# Identifying a crystal with a specified maximum zone-centre phonon frequency without LO shift among crystals that contain germanium

The aim was to find which of 10 crystals that contain germanium has a maximum zone-centre phonon frequency without LO shift of 256 cm⁻¹, within 30 cm⁻¹. Candidates were calculated one after another using r2SCAN in the unnamed plane-wave code. The table below gives the known mean atomic mass for each candidate.

```
candidate	structure	mean atomic mass (u)
Cs2GePbI6	Fm-3m	131
K2Li2GeSe4	Fddd	53
SiGe5N8	R-3m	36
Mg2SiGeO6	R3	25
Ge2N2O	Cmc2_1	38
LaMg2Ge2	P-3m1	67
Si11Ge	P3m1	32
CdGeSe2	P4/mmm	86
MgGeBiN	P3m1	80
Ge11Pb3	R3m	101
```

The search is guided by a trend seen in earlier results for crystals that contain germanium. In these, a higher mean atomic mass is mostly accompanied by a lower maximum zone-centre phonon frequency without LO shift. The first candidate was K2Li2GeSe4, with a maximum zone-centre phonon frequency without LO shift of 404 cm⁻¹. The value was too high. The next candidate, LaMg2Ge2, has a higher mean atomic mass of 67 u, and it gave 243 cm⁻¹. It is therefore the crystal that was looked for. The search required two runs.